A target effective hole mass among crystals of three elements

We want a crystal among 9 crystals of three elements whose effective hole mass is 1.92 mₑ to within 0.04 mₑ. Each candidate is calculated separately with LDA in CP2K 2026.2.

Each candidate's band gap is already available from earlier calculations, as shown here.

```
candidate     structure  band gap (eV)
Al3InO6             R-3           3.83
Si14GeSn          P-4m2           0.30
Pb5Te4S            C2/m           0.38
ScInN2         I4_1/amd           1.61
ZrCoAs     half-Heusler           1.25
Al8Se7S              Pm           1.04
GaBN2               R3m           2.84
Cd3SeS2              Cm           0.68
Mg5HgS6            P3m1           1.23
```

Earlier calculations on crystals of three elements show band gaps and effective hole masses rising mostly together: a larger band gap tends to come with a larger effective hole mass. The search relies on this.

1. Pb5Te4S is calculated first and gives 0.08 mₑ.
2. To raise the value, the next choice has a larger band gap: Al3InO6, with 3.83 eV, giving 1.92 mₑ.

That matches the target of 1.92 mₑ, and the search among the crystals stops here.